To establish the biaxial strain in the (001) plane that gives Ca6GeSnO2 (P4/mmm) a volume per atom of 22.4 Å³, within 0.1 Å³, a series of SevenNet-l3i5 calculations is run in SevenNet 0.13.0. Calculations are available only at -1.2, 0, +1.2 and +2.4 %.

The first run, at +2.4 %, gives 22.7 Å³. Because stretching a crystal usually gives it more volume, a value that is too high points to 0 % as the next setting. This run gives 22.1 Å³. On a linear estimate from the last two points, the target would be met at about +1.2 %. A run at +1.2 %, the nearest setting available, gives 22.4 Å³. This is within the tolerance of the target, and the search ends here.